At which biaxial strain in the (100) plane does the density of TiO2 (rutile) reach 4.22 g/cm³, within 0.01 g/cm³? Calculations with PBEsol in VASP 6.6.1 answer this. No settings other than -1.5, -0.75, 0, +0.75 and +1.5 % are available for runs.

Starting at -1.5 % gives 4.31 g/cm³.

The current value is too high. It is known that stretching a crystal usually lowers its density. The next setting is therefore 0 %, giving 4.26 g/cm³.

A straight line through the last two runs reaches the target at about +1.20 %. The nearest available setting, +1.5 %, gives 4.22 g/cm³.

This is within the tolerance. The search is complete after three runs.

The following table collects the runs in the sequence in which they were performed.

```
strain (%)  density (g/cm³)
-1.5                   4.31
0                      4.26
1.5                    4.22
```